## Finding a crystal with a chosen maximum zone-centre phonon frequency without LO shift among crystals that contain lithium

We look for a crystal with a maximum zone-centre phonon frequency without LO shift of 143.77 cm⁻¹, give or take 20.00 cm⁻¹, among 14 crystals that contain lithium. Each candidate is calculated in turn with PBEsol in VASP. The candidates and their volume per atom, as known from earlier calculations, are these:

| candidate | structure | volume per atom (Å³) |
|---|---|---|
| Li2ZnGe | F-43m | 14.0 |
| LiAl2Pd | Heusler | 13.8 |
| LiTa2Mo | Heusler | 15.9 |
| LiSiBS4 | I-4 | 18.0 |
| NaLi2Sb | Heusler | 19.4 |
| Li8TiO6 | R-3 | 8.2 |
| Li2TlSb | Heusler | 21.0 |
| NaLiCu2Se2 | P4mm | 17.3 |
| CsLiTa2O6 | P4/mmm | 12.9 |
| LiGaSe2 | I-42d | 23.0 |
| LiIn | Fd-3m | 19.5 |
| LiTlI2 | P4/mmm | 31.6 |
| KLiZnS2 | I-4m2 | 20.0 |
| Li2AlPTe | P4/mmm | 19.1 |

In crystals that contain lithium, as earlier results show, the maximum zone-centre phonon frequency without LO shift mostly decreases as the volume per atom becomes larger. This served as our guide in the search. First we calculate CsLiTa2O6 and obtain 845.92 cm⁻¹. Too high, so we move to a larger volume per atom. The candidate LiTlI2 has 31.6 Å³ and gives 147.86 cm⁻¹. This crystal therefore meets the requirement, which completes the search after two runs.